Goal: find the number of layers that brings the electron affinity of GeS (Pnma) to 3.213 eV, give or take 0.020 eV. Method: HSE06@PBE, code: GPAW. The crystal structures were relaxed beforehand with rev-vdW-DF2, not with the method used for these values. Runs are possible only at 1, 2, 3 and 4 layers.

We start at 3 layers and get 3.311 eV. That is too high, and a single run does not tell us which way to go, so we make a second run at 4 layers. It gives 3.353 eV.

The value moved away from the target, so we switch sides and run at 2 layers. The result is 3.207 eV. This is close enough to the target of 3.213 eV, and the search stops after three runs.

All runs from the steps above are gathered here in order of execution.

\begin{tabular}{lr}
\hline
layers & electron affinity (eV) \\
\hline
3 & 3.311 \\
4 & 3.353 \\
2 & 3.207 \\
\hline
\end{tabular}